We want to find the share of Mo replaced by W at which Mo (bcc) has a Young's modulus of 381.93 GPa, give or take 3.00 GPa. To get there, we run PBEsol in VASP. We can only run it at 0, 25, 50, 75 and 100 %, so those are the settings to pick from.

Our first run is at 75 %, and it comes out at 388.99 GPa. We're over the target. To see which way things go, we try 25 %, and that gives 350.40 GPa. Somewhere between 25 % and 75 % is where we want to be. At 50 %, which lies in that range, we get 373.22 GPa. Neither 50 % nor 75 % gets within the tolerance of the target, even though 381.93 GPa falls between their results and there is no setting in between. Of the two, 75 % comes closest, at 388.99 GPa. Drawing a line between them, we'd expect to reach the target near 64 %.